Target: formation energy equal to -0.7529 eV/atom within 0.0300 eV/atom, among 9 crystals that contain cobalt. Method PET-OMat-S, code UPET, one candidate per run. Known mean nearest-neighbour distances from earlier calculations, per candidate:

```
candidate          mean nearest-neighbour distance (Å)
Al3In3Co2Cu2 (Pm)                                 2.51
Al6CoPt3 (P3m1)                                   2.50
NdCoB2 (Pmn2_1)                                   2.07
TiCoN2 (P3m1)                                     1.92
MnCo3Ni (R3m)                                     2.47
MnCoPt2B2 (Cm)                                    2.09
CoNiPd2 (Pmmm)                                    2.64
Co2NiIrSi8 (R3m)                                  2.32
Co3Rh (Cmmm)                                      2.56
```

Among crystals that contain cobalt, a larger mean nearest-neighbour distance has mostly gone with a higher formation energy in earlier results, so the search uses that. Starting with MnCo3Ni, the formation energy comes out as 0.0358 eV/atom. Since the value is too high, a smaller mean nearest-neighbour distance is needed. TiCoN2, with 1.92 Å, gives -0.7472 eV/atom. That is close enough to -0.7529 eV/atom to be within the tolerance, so this crystal is the one sought.